Finding a crystal with a given formation energy among crystals that contain hafnium

The search runs over 11 crystals that contain hafnium. The target formation energy is -3.58 eV/atom, within 0.08 eV/atom. One candidate at a time gets a SevenNet-0+D3(BJ) calculation in SevenNet.

From earlier calculations, we already know the volume per atom of each candidate. Here they are.

```json
[
  {"candidate": "HfTiO4", "structure": "Pc", "volume per atom (Å³)": 10.8},
  {"candidate": "HfTiPb2O6", "structure": "P4/mmm", "volume per atom (Å³)": 13.2},
  {"candidate": "HfPtS4", "structure": "P2/m", "volume per atom (Å³)": 18.8},
  {"candidate": "ZrHfSi2O8", "structure": "I-4", "volume per atom (Å³)": 9.8},
  {"candidate": "HfTiS4", "structure": "P2/m", "volume per atom (Å³)": 19.7},
  {"candidate": "KLaHfTiO6", "structure": "Pmm2", "volume per atom (Å³)": 13.0},
  {"candidate": "ZrHfO4", "structure": "P2_1", "volume per atom (Å³)": 11.6},
  {"candidate": "HfTiSiSnO8", "structure": "I-4m2", "volume per atom (Å³)": 11.5},
  {"candidate": "ZrHf2S6", "structure": "P-31m", "volume per atom (Å³)": 21.6},
  {"candidate": "BaHf2O5", "structure": "C2/m", "volume per atom (Å³)": 14.9},
  {"candidate": "Zr2HfSiO8", "structure": "C2/m", "volume per atom (Å³)": 11.6}
]
```

Among crystals that contain hafnium, earlier results link the two properties. A larger volume per atom mostly comes with a higher formation energy. That guides the next choice.

Take KLaHfTiO6 first. It gives -3.29 eV/atom. That is too high. So we want a crystal whose volume per atom is smaller. We take ZrHfO4, with a volume per atom of 11.6 Å³. It gives -3.55 eV/atom. That is close enough to the target. This crystal is the one, and it took two runs to find.